**Selecting a crystal with a target maximum atomic spin moment from crystals of space group I-42m**

We searched 13 crystals of space group I-42m for a crystal whose maximum atomic spin moment equals 4.38 μB to within 0.05 μB, calculating one candidate at a time with r2SCAN in VASP.

Previously calculated values of the density of states near the Fermi level for the candidates are summarised below.

| candidate | DOS within 0.2 eV of the Fermi level (states/eV per atom) |
|---|---|
| CoCu2GeSe4 | 0.093 |
| CoCu2SnSe4 | 0.084 |
| KLaRu2O6 | 0.271 |
| Cu3BiO4 | 0.507 |
| BaRu2PbO6 | 0.274 |
| RbV2SbO6 | 0.354 |
| SrRu2PbO6 | 0.279 |
| CoCu2PbSe4 | 0.335 |
| CoCu2GeTe4 | 0.215 |
| CaRu2PbO6 | 0.297 |
| BaCaRu2O6 | 0.279 |
| RbV2BiO6 | 0.317 |
| MnCu2SnSe4 | 0.034 |

Among crystals of space group I-42m, earlier results showed that the maximum atomic spin moment was mostly smaller where the density of states near the Fermi level was higher, and candidates were chosen accordingly.

A first calculation for BaRu2PbO6 yielded a maximum atomic spin moment of 1.40 μB. Since the value fell short of the target, the next candidate had a lower density of states near the Fermi level. This was CoCu2SnSe4 (0.084 states/eV per atom), which gave 2.33 μB. The result was too low, so a crystal with a lower density of states near the Fermi level was chosen next: MnCu2SnSe4, with a density of states near the Fermi level of 0.034 states/eV per atom. It gave 4.35 μB. This crystal met the requirement, and the search ended after three runs.